To find which of 10 crystals of space group Pm has a maximum zone-centre phonon frequency without LO shift within 30.0 cm⁻¹ of 581.0 cm⁻¹, I calculated the candidates in turn with PET-OMat-S+D3(BJ), using UPET 0.3.1.

Here are the candidates with their mean atomic mass, which I had beforehand:

| candidate | mean atomic mass (u) |
|---|---|
| As3PSe6 | 72.96 |
| Al2InBAs4 | 59.91 |
| TaReS4 | 82.57 |
| Al2InBP4 | 37.94 |
| TaNbV2O10 | 38.27 |
| Al2InBSb4 | 83.33 |
| AlGa3In4N8 | 50.47 |
| GaSb3Te5Se | 115.20 |
| In4TeSe2S | 97.11 |
| V3B3N8 | 21.24 |

Among crystals of space group Pm, a higher mean atomic mass has mostly gone with a lower maximum zone-centre phonon frequency without LO shift in earlier results. I let that steer which candidate to try.

The first crystal I calculated was In4TeSe2S, which gave 268.7 cm⁻¹. As the last result was too low, the search moved to a lower mean atomic mass and took As3PSe6 (72.96 u), giving 317.9 cm⁻¹. That was too low. I tried AlGa3In4N8 next, with a mean atomic mass of 50.47 u, which is lower, and found 735.9 cm⁻¹. A linear estimate from the two latest results gives a mean atomic mass near 58.80 u. I picked Al2InBAs4, whose mean atomic mass of 59.91 u is closest, and found 563.8 cm⁻¹. So this is the crystal I was looking for, and I stopped after four runs.